We sought the share of Sn replaced by Pb at which the lattice parameter a of LaSnO (P4/nmm) reaches 4.097 Å, within 0.003 Å, using PBEsol calculations in SIESTA. Within this study, runs can be made at 0, 25, 50, 75 and 100 % and at no other setting.

Our initial setting of 100 % gives 4.126 Å.

75 % was tried next, because the first run, made at the end of the range of settings, gave a value that was too high and left candidates on one side only. It gave 4.111 Å.

At 50 %, the setting closest to the linear estimate of 52 %, the result is 4.095 Å.

This lies within the tolerance, and the search for 4.097 Å ended after three runs.